At which biaxial strain in the (0001) plane does the mean nearest-neighbour distance of Zn2SeS (P3m1) come to 2.3212 Å, within 0.0010 Å? The question is addressed by calculations with LDA, carried out in VASP. Calculations are available only at -1.5, -0.75, 0, +0.75 and +1.5 %, so the question can be answered only for these settings.

The first run, at 0 %, gives 2.3273 Å.

Given that stretching a crystal usually moves its atoms apart, and that the present value is too high, the setting −0.75 % follows. Its result is 2.3210 Å.

Since the target of 2.3212 Å is met within the tolerance, the search stops here.